# Reaching a set density in PtMo (WC type) by changing the biaxial strain in the (0001) plane

Target: a density of 15.949 g/cm³ for PtMo (WC type), with a tolerance of 0.030 g/cm³. We vary the biaxial strain in the (0001) plane and calculate each case with PET-OMat-S in UPET. The settings we can actually compute are -3, -2, -1 and 0 %, and no others.

Run one, at 0 %: 15.607 g/cm³.
So far the result is too low. The physics helps here: stretching a crystal usually lowers its density. Following that, we run -2 % and obtain 15.967 g/cm³.
That is inside the tolerance. No further runs are needed.